The pressure is sought at which the lattice parameter a of Au (fcc) comes to 4.0689 Å (tolerance 0.0020 Å). Method: EAM in LAMMPS. The available settings are 0, 1.5, 3, 4.5 and 6 GPa, and no others.

The first run, at 6 GPa, gives 4.0354 Å. The value is too low. Since pressure usually shortens the lattice parameters, the next setting is 3 GPa, which gives 4.0567 Å. A straight line through the last two runs reaches the target near 1.3 GPa. The nearest available setting, 1.5 GPa, gives 4.0681 Å. The result is close enough to 4.0689 Å, so the search is complete after three runs.